The question here is at which pressure the minimum direct gap of LiH3CO3 (Pna2_1) reaches 5.238 eV, within 0.007 eV. It is answered with PBE+D3(BJ) calculations in the unnamed plane-wave code. Calculations for this entry are available only at 0, 1, 2 and 4 GPa.

Starting at 0 GPa, the calculation gives 5.272 eV.

Too high at the extreme setting, so the next run moves inward. At 2 GPa the result is 5.207 eV.

Taking a straight line through the previous two runs, the target falls at about 1.0 GPa, and the closest setting that can be used, 1 GPa, produces 5.241 eV.

This result lies within the tolerance, and the search ends.